**Finding the shear strain between [001] and [100] that gives AlPbS2F (P4/mmm) its target mean nearest-neighbour distance**

We look for the shear strain between [001] and [100] that gives AlPbS2F (P4/mmm) a mean nearest-neighbour distance of 2.3027 Å, to within 0.0010 Å, using PBEsol in VASP. The setup allows runs at 0, +2.25, +4.5 and +6.75 % and at no other settings.

We begin with 0 %, which yields 2.3160 Å.

Since the first run already uses an extreme setting and its value is too high, the search can only move one way. +4.5 % is next and gives 2.3030 Å. That lies close enough to 2.3027 Å, and the search ends after two runs.